To identify which of 11 crystals of four elements has a shear modulus of 22 GPa within 3 GPa, we compute the shear modulus of individual candidates sequentially with PET-MAD-S 1.6 in UPET 0.3.1.

The volume per atom of each candidate, known from earlier calculations, is listed below.

| candidate | structure | volume per atom (Å³) |
|---|---|---|
| ZrTi2Nb2N5 | R3m | 10.6 |
| Ba2HfPbO6 | P4/mmm | 15.2 |
| ZrHf2TiSi4 | Pm | 16.6 |
| HfTi2CN2 | Imm2 | 10.6 |
| ZrTi2WSi8 | Amm2 | 14.6 |
| AlGa5As2N4 | P3m1 | 14.5 |
| NaYTeSe | R3m | 28.4 |
| ZrHfPdSi | Pm | 18.2 |
| ScAlIn4N6 | Cm | 14.4 |
| AlInB2P4 | R3m | 17.0 |
| Al2CuAgTe4 | P1 | 29.2 |

Earlier results for crystals of four elements show that those with a larger volume per atom mostly have a lower shear modulus. This tendency guides the choice of candidates.

We begin with Al2CuAgTe4, for which the shear modulus comes out as 17 GPa. With the result too low, NaYTeSe is selected for its smaller volume per atom (28.4 Å³). Its calculated value is 23 GPa. This crystal is therefore the one sought, and the search ends after two runs.